The aim was to find which of 13 crystals that contain gallium has an effective electron mass of 0.196 mₑ, within 0.020 mₑ. Candidates were calculated one after another using PBEsol in VASP.

Earlier calculations provide the minimum direct gap for every candidate. These values are given in the following table.

```json
[
  {"candidate": "Ga2BP3 (I-4m2)", "minimum direct gap (eV)": 0.6},
  {"candidate": "AlGa5As6 (Pmm2)", "minimum direct gap (eV)": 0.6},
  {"candidate": "ScGa5N6 (Cm)", "minimum direct gap (eV)": 2.2},
  {"candidate": "Al2Ga3Sb3P2 (Cm)", "minimum direct gap (eV)": 0.4},
  {"candidate": "Al2Ga3InAs6 (Cm)", "minimum direct gap (eV)": 0.5},
  {"candidate": "GaAl3As4 (P3m1)", "minimum direct gap (eV)": 1.0},
  {"candidate": "YAl4Ga3N8 (Pm)", "minimum direct gap (eV)": 2.6},
  {"candidate": "Zr2GaTlO6 (Amm2)", "minimum direct gap (eV)": 2.3},
  {"candidate": "ScGa3O6 (P-3m1)", "minimum direct gap (eV)": 2.4},
  {"candidate": "Zn2Ga2O5 (P6_3/mmc)", "minimum direct gap (eV)": 1.1},
  {"candidate": "AlGaCu2O4 (R-3m)", "minimum direct gap (eV)": 2.1},
  {"candidate": "YGaN2 (Pmc2_1)", "minimum direct gap (eV)": 1.3},
  {"candidate": "Al2Ga4As5P (P3m1)", "minimum direct gap (eV)": 0.7}
]
```

In earlier results for crystals that contain gallium, crystals whose minimum direct gap is larger mostly have a larger effective electron mass. We rely on this trend when selecting candidates.

For the first candidate, ScGa3O6, the effective electron mass came out as 0.295 mₑ.

Since the value was above the target, we chose a crystal with a smaller minimum direct gap. The choice was ScGa5N6, at 2.2 eV, which gave 0.206 mₑ.

It is therefore the crystal that was looked for. The search required two runs.